We searched for the strain along [010] under uniaxial stress that brought the volume per atom of TiVGe4 (F222) to 15.73 Å³, within 0.02 Å³, using PET-OMat-S calculations in UPET. The available settings were 0, +1, +2 and +3 %, and no runs were made at other values.

We started at 0 %, which gave 15.52 Å³.

Because stretching a crystal usually gives it more volume, a value that was too low pointed towards +2 %. The run at +2 % gave 15.73 Å³. That result was close enough to 15.73 Å³, so the search stopped after two runs.